At which share of V replaced by Ta does the volume per atom of V (bcc) reach 17.625 Å³, within 0.200 Å³? We answer this with PET-OMAD-S calculations in UPET 0.3.1. The available settings are 0, 25, 50, 75 and 100 %. No other settings can be run.

The search begins at 25 %, which gives 14.144 Å³. This is too low. One run does not show which way to go, so a second run is made at 0 %. It gives 12.942 Å³. A linear estimate from the last two runs puts the target near 97 %. We run at 100 %, the closest setting, and get 17.665 Å³. That is close enough to 17.625 Å³. No further runs are needed.